The aim was to find the strain along [100] under uniaxial stress at which the density of Ba2HfTiO6 (P4/mmm) reached 7.239 g/cm³, within 0.007 g/cm³. This was answered with PET-MAD-S 1.6+D3(BJ) calculations in UPET. The set of settings was fixed in advance at -1.6, -0.8, 0, +0.8 and +1.6 %, so runs could be made at these values only.

The search began at -0.8 %, which gave 7.340 g/cm³. Because stretching a crystal usually lowers its density and the value so far was too high, the setting +0.8 % was tried next. It gave 7.273 g/cm³.

A linear estimate from the last two runs put the target at about +1.61 %. The run was made at +1.6 %, the nearest available, and gave 7.239 g/cm³. With this the target was reached within the tolerance. The search took three runs in total.